I want to find the biaxial strain in the (001) plane at which Mg2P2O7 (C2/m) has a volume per atom of 10.878 Å³, within 0.020 Å³. For this I use PBEsol in VASP. I can only run the calculation at -1.6, -0.8, 0, +0.8 and +1.6 %, so I will restrict the search to these settings.

The first run, at 0 %, gives 10.675 Å³.

So far the result is too low, and I know that stretching a crystal usually gives it more volume. That points me to +1.6 %. It gives 10.869 Å³.

This is close enough to the target of 10.878 Å³, and the search ends after two runs.